Finding the biaxial strain in the (0001) plane that gives ZrPCl (P3m1) the wanted density

For ZrPCl (P3m1), we search for the biaxial strain in the (0001) plane that gives a density of 3.79 g/cm³, with a tolerance of 0.01 g/cm³. The calculations use PBE+D3(BJ) in GPAW 26.7.0. The settings we are able to run are -1.6, -0.8, 0, +0.8 and +1.6 %, and no others.

The first setting is +1.6 %, which gives 3.74 g/cm³.

We know that stretching a crystal usually lowers its density. With the current value too low, that points towards +0.8 %, and the run there gives 3.79 g/cm³. This is within the tolerance of the target, so the search stops here.